Which of 13 crystals that contain cadmium has an effective electron mass of 0.926 mₑ, within 0.010 mₑ? We calculated the effective electron mass one candidate at a time with r2SCAN in VASP 6.6.1. Before the calculations, the structures were relaxed with a different method, PBEsol.

From earlier calculations, the candidates have the following values of band gap.

\begin{tabular}{lrr}
\hline
candidate & structure & band gap (eV) \\
\hline
CdSnTeS & P3m1 & 0.678 \\
MgCdGeSnO6 & R3 & 2.208 \\
Mg2ZnCdS2O2 & Pm & 1.864 \\
Zn2CdHgS4 & P3m1 & 1.204 \\
Cd4Te2SeS & Pm & 0.606 \\
CdPbSe2 & R-3m & 0.652 \\
Mg2ZnCdSe4 & P3m1 & 1.853 \\
MgZnCd2Se4 & Pm & 1.708 \\
BaCdSbF & P4/nmm & 0.551 \\
CdPbTeS & P3m1 & 0.906 \\
BaCdWMoO8 & I-4 & 3.177 \\
Al2CdS4 & spinel & 3.017 \\
Mg3CdO4 & P-43m & 2.633 \\
\hline
\end{tabular}

Among crystals that contain cadmium, a larger band gap has mostly gone with a larger effective electron mass in earlier results, and this guides which candidate to try. For CdPbTeS, the first candidate, the effective electron mass is 0.395 mₑ. Too low, so a larger band gap was needed next. BaCdWMoO8, with a band gap of 3.177 eV, yields 0.928 mₑ. This lies within the tolerance around the target of 0.926 mₑ, so this crystal is the one sought, found after two runs.